**Finding a target change in volume per atom within sulfur-doped crystals**

The task is to find, among 9 sulfur-doped crystals, a crystal whose change in volume per atom is 4.03 %, within 0.20 %. Each candidate is calculated in turn with LDA as implemented in VASP.

The distance to the site's neighbours of each candidate is known from earlier calculations and is listed in the following table.

| candidate | crystal structure | defect | mean distance to neighbours (Å) |
|---|---|---|---|
| AlN | wurtzite | S-doped, cell of 36 atoms | 2.24 |
| PdTeSe | P3m1 | S-doped, cell of 27 atoms | 2.46 |
| In2AsP | P3m1 | S-doped, cell of 36 atoms | 2.61 |
| TlSe | I4/mcm | S-doped, cell of 32 atoms | 2.57 |
| K2PtBr6 | Fm-3m | S-doped, cell of 36 atoms | 2.28 |
| Mg2SiSnN4 | I-4 | S-doped, cell of 32 atoms | 2.18 |
| TaNbVN3 | P3m1 | S-doped, cell of 24 atoms | 2.27 |
| Al3As2P | I-4m2 | S-doped, cell of 30 atoms | 2.43 |
| Hf2SnC | P6_3/mmc | S-doped, cell of 32 atoms | 2.41 |

For sulfur-doped crystals, earlier results indicate that the change in volume per atom is mostly smaller when the distance to the site's neighbours is larger. The search makes use of this. The first candidate is S-doped Hf2SnC, with a change in volume per atom of 1.60 %. With the result below the target, we continue with S-doped AlN, whose distance to the site's neighbours is smaller at 2.24 Å. It gives 3.96 %. This crystal matches the target of 4.03 % within the tolerance and is the one that was looked for.